# Finding a crystal with a given band gap among crystals that contain gallium

The aim is to find, among 13 crystals that contain gallium, one with a band gap of 2.19 eV, within a tolerance of 0.09 eV. The calculations use optB88-vdW in SIESTA and are done one candidate at a time. All crystal structures were first relaxed with PBE, and the calculations were then done on those structures.

The table below gives the mean atomic mass of every candidate, which is known beforehand.

| candidate | mean atomic mass (u) |
|---|---|
| ScGa2BN4 (Pm) | 31.41 |
| GaIn5N6 (Pmm2) | 60.66 |
| YScGa2N4 (R3m) | 41.17 |
| AlGaInP3 (P3m1) | 50.74 |
| GaN (wurtzite) | 41.87 |
| GaAlP2 (P3m1) | 39.66 |
| GaInAs2 (P3m1) | 83.60 |
| GaIn3Sb4 (R3m) | 112.65 |
| ScGaBN3 (P3m1) | 27.92 |
| LiGaSe2 (R3m) | 58.65 |
| Al2GaP3 (Imm2) | 36.10 |
| ScAlGaN3 (Imm2) | 30.61 |
| AlGaCoRu (P4mm) | 64.18 |

The choice is guided by what earlier results show for crystals that contain gallium: where the mean atomic mass is higher, the band gap is mostly smaller.

The search begins with Al2GaP3, and the result is 1.69 eV. Since the value falls short of the target, ScGaBN3 was taken next because of its lower mean atomic mass of 27.92 u. The result is 2.13 eV. The search therefore ends with this crystal.